## Worked example: finding the biaxial strain in the (0001) plane at which ScGaO3 (R3c) reaches a chosen volume per atom

Here is a search problem. For ScGaO3 (R3c), at which biaxial strain in the (0001) plane does the volume per atom come to 10.941 Å³ within 0.020 Å³? The runs use PBEsol in SIESTA. Keep in mind that results can be obtained for -2, -1, 0, +1 and +2 % only, so those are the settings we can check.

We start at -1 %. The result is 10.582 Å³.

The value so far is too low. Since stretching a crystal usually gives it more volume, the next setting should be 0 %. It gives 10.698 Å³.

Drawing a straight line through the last two points, we expect the target near +2.1 %. We run the closest setting, +2 %, and get 10.931 Å³.

The result falls within the tolerance, so the search is finished after three runs.